**Tuning AlGaInP3 (Imm2) to a chosen volume per atom by varying the biaxial strain in the (001) plane**

The question here is at which biaxial strain in the (001) plane the volume per atom of AlGaInP3 (Imm2) reaches 23.07 Å³, within 0.05 Å³. We answer it with PBE calculations in CP2K. Runs can be done at 0, +1, +2 and +3 %, but not at any setting in between or beyond.

The first run, at +2 %, gives 23.18 Å³. The value we have is too high, and we know that stretching a crystal usually gives it more volume. That points us to +1 %. This run gives 22.95 Å³. The search ends without a match. The neighbouring settings +1 % and +2 % give results on either side of 23.07 Å³, and neither falls within the tolerance. Closest is +2 %, at 23.18 Å³. Drawing a straight line between them puts the target at roughly +1.5 %.